Mean nearest-neighbour distance of Si7C (Amm2) versus strain along [010] under uniaxial stress: search for a target value

We search for the strain along [010] under uniaxial stress that brings the mean nearest-neighbour distance of Si7C (Amm2) to 2.1516 Å, within 0.0005 Å, using PET-OMat-S calculations in UPET. Results can be obtained for -1, -0.5, 0, +0.5 and +1 %, but not for intermediate or other settings.

Starting at +1 %, the result is 2.1548 Å. Because stretching a crystal usually moves its atoms apart, a value that is too high points to the next setting, +0.5 %. It gives 2.1517 Å. The result is within tolerance, which ends the search after two runs.